### Searching films that contain sulfur for a specified work function

This search looks for a crystal with a work function of 5.45 eV, within 0.10 eV, among 15 films that contain sulfur. Each candidate is calculated separately with r2SCAN as implemented in the unnamed code.

The mean nearest-neighbour distance of each candidate is known from earlier calculations and is listed below.

| candidate | crystal structure | film | mean nearest-neighbour distance (Å) |
|---|---|---|---|
| TaNb3S8(100) | Cmmm | 8.5 Å | 2.3622 |
| Nb3S4(0001) | P6_3/m | 6.7 Å | 2.4012 |
| Pd4As4Se3S(110) | – | 9 Å, S at the surface | 2.3802 |
| Sc3S2(11-20) | R-3m | 3.6 Å | 2.5032 |
| Cd3SeS2(11-20) | P-3m1 | 5.8 Å | 2.6958 |
| NiS(11-20) | R3m | 9.4 Å | 2.1925 |
| LuZrS2(001) | – | 11 Å, Zr at the surface | 2.6409 |
| LuScS2(001) | – | 11 Å, Sc at the surface | 2.6055 |
| CoSbS(100) | Pmn2_1 | 5.4 Å | 2.2313 |
| Zr4S3N(10-10) | – | 12 Å, N at the surface | 2.4787 |
| NbS(10-10) | NiAs type | 11.3 Å | 2.4506 |
| Ni3S2(0001) | R32 | 4.8 Å | 2.1782 |
| Sn2SeS(11-20) | R-3m | 10.5 Å | 2.7770 |
| Zr4SeS3(10-10) | – | 12 Å, Se at the surface | 2.5844 |
| Cu2PS4(100) | I-42m | 13.3 Å | 2.1046 |

Within films that contain sulfur, earlier results associate a larger mean nearest-neighbour distance mostly with a smaller work function, which guides the choice.

1. The first calculation, for LuZrS2(001), gives 3.22 eV.
2. The result is too low. The next candidate therefore has a smaller mean nearest-neighbour distance: NiS(11-20), at 2.1925 Å, which gives 5.50 eV.

This lies within the tolerance, which identifies this crystal as the one sought.